For BaTiO3 (Amm2), the biaxial strain in the (001) plane is sought at which the volume per atom equals 13.40 Å³, within 0.05 Å³. Calculations with PET-MAD-S 1.6, carried out in UPET 0.3.1, provide the answer. Only the settings -2.4, -1.2, 0, +1.2 and +2.4 % are accessible to calculation.

The first run, at 0 %, gives 13.01 Å³. The next run uses +2.4 % and gives 13.52 Å³. This setting was chosen because the value so far was too low, and stretching a crystal usually gives it more volume. The runs at 0 % and +2.4 % enclose the target. At +1.2 %, lying between these settings, the value is 13.26 Å³. The search ends without a setting that satisfies the tolerance. The closest result, 13.52 Å³, belongs to +2.4 %. The target of 13.40 Å³ lies between the results for +1.2 % and +2.4 %, and a straight line between them meets it at about +1.8 %.